In this section I look among 10 crystals of two elements for one whose refractive index is 2.519, to within 0.030. Each candidate was calculated in turn with r2SCAN, using the unnamed code.

From earlier calculations, the minimum direct gap of each candidate is already known. I list these values in the following table.

| candidate | structure | minimum direct gap (eV) |
|---|---|---|
| MgSe | rock salt | 3.4 |
| Li2Te | antifluorite | 3.8 |
| MgTe | zinc blende | 3.1 |
| TiO2 | P4_2/nmc | 3.0 |
| Ge3N4 | Fd-3m | 2.7 |
| GeF3 | Fm-3m | 4.9 |
| LiC | Immm | 4.0 |
| MgS | rock salt | 4.6 |
| Li2Se | antifluorite | 4.1 |
| AgCl | rock salt | 3.6 |

My choice is guided by earlier results for crystals of two elements, in which those with a larger minimum direct gap mostly show a lower refractive index. The first candidate is MgSe, with a refractive index of 2.400. As the value is too low, I went on to MgTe, whose minimum direct gap of 3.1 eV is smaller. The calculation gives 2.226. The result for MgTe does not follow the rule of thumb and lies further from the target. The minimum direct gap is therefore not the only factor, and I continue. Since the value falls short of the target, the next candidate should have a smaller minimum direct gap. I chose Ge3N4 (2.7 eV) and obtained 2.512. With this, I have found the crystal sought. The search took three runs.